This search addresses the strain along [100] under uniaxial stress at which Ba2HfTiO6 (P4/mmm) attains a density of 7.08 g/cm³ (tolerance 0.01 g/cm³), using UPET 0.3.1 at the PET-OMat-S level. Only the settings -3, -2, -1 and 0 % were accessible to the calculations.

The first run, at -2 %, gives 7.15 g/cm³. 0 % was tried next, because the value so far was too high and stretching a crystal usually lowers its density. It gave 7.08 g/cm³. The result falls within the tolerance, and the search was terminated at this point.